The aim is to find, among 11 crystals of four elements, one whose longitudinal speed of sound is 4.5 km/s to within 0.1 km/s. Each candidate is calculated in turn with MACE-MPA-0, using MACE 0.3.16. For each candidate, the volume per atom from earlier calculations is as follows.

| candidate | volume per atom (Å³) |
|---|---|
| La2AlGa3Ni2 (Amm2) | 20.3 |
| Al3NiCuPt (P3m1) | 13.2 |
| Fe7CoNi5Pd (P4mm) | 11.8 |
| Hf3Nb2SiN6 (P-3m1) | 11.0 |
| Ba2TaGaO6 (P4/mmm) | 13.8 |
| SrTi2PbO6 (Fm-3m) | 12.4 |
| KAg2PS4 (I-42m) | 23.4 |
| Si6GeSnC6 (R3m) | 12.4 |
| Al3CoNiIr (P3m1) | 12.6 |
| LuYSi2O7 (C2/m) | 13.1 |
| InBPN (P3m1) | 14.2 |

Past results for crystals of four elements point the way: a larger volume per atom has mostly come with a lower longitudinal speed of sound, and the choice follows from that.

To start, we calculate Si6GeSnC6 and get 8.0 km/s.

The value lies above the target, and KAg2PS4, whose volume per atom of 23.4 Å³ is larger, is tried next. The result is 3.7 km/s.

The linear estimate from the last two results is a volume per atom of about 21.4 Å³. We take La2AlGa3Ni2, at 20.3 Å³ the nearest one left, and get 4.5 km/s.

So this is the one, and no further candidates need checking.